## ZrTiO4 (P-4m2): setting the lattice parameter a by varying the pressure

For ZrTiO4 (P-4m2), the pressure is sought at which the lattice parameter a comes to 3.440 Å (within 0.004 Å). Calculations with PBEsol in VASP were used for this. Runs can only be performed at the following settings: 0, 5, 10 and 20 GPa.

The initial run was done at 20 GPa and yields 3.406 Å.

The value so far is too low. Since pressure usually shortens the lattice parameters, the next run uses 10 GPa, which gives 3.441 Å.

The target of 3.440 Å is thus met within tolerance, and the search stops here.